## Crystals that contain antimony screened by density

PBE calculations in VASP, done one candidate at a time, are used to find which of 13 crystals that contain antimony has a density within 0.30 g/cm³ of 11.90 g/cm³. We already have the mean atomic mass for each crystal, as follows.

\begin{tabular}{lr}
\hline
candidate & mean atomic mass (u) \\
\hline
InGeSbTe4 (I-4m2) & 117.1 \\
B5Sb3As8 (Pm) & 63.7 \\
Ga3InSbP3 (R3m) & 67.3 \\
BiSb3Te4S2 (Cm) & 114.9 \\
Ta3Nb3Sb2 (R-3) & 133.1 \\
K8Ag2Au2BiSb3 (Cm) & 93.5 \\
NiPdBiSb (P3m1) & 124.0 \\
AlGa2SbP2 (I-4m2) & 58.4 \\
Ba2VSbO6 (Pm) & 54.3 \\
Pt6SbAs (I4mm) & 170.9 \\
Al2In6Sb5As3 (C2) & 98.5 \\
AlSbAsP (Pmm2) & 63.7 \\
Ga2SbP (Ima2) & 73.0 \\
\hline
\end{tabular}

Earlier results for crystals that contain antimony show that those with a higher mean atomic mass mostly have a higher density, and we use this to guide the choice. First, Pt6SbAs is calculated, with a result of 16.91 g/cm³. The value is too high. NiPdBiSb, whose mean atomic mass is lower at 124.0 u, comes next and gives 10.05 g/cm³. A linear estimate from the last two results places the target near a mean atomic mass of 136.6 u. The nearest remaining candidate is Ta3Nb3Sb2 (133.1 u), which yields 11.92 g/cm³. The result is within the tolerance, so this is the crystal we were looking for.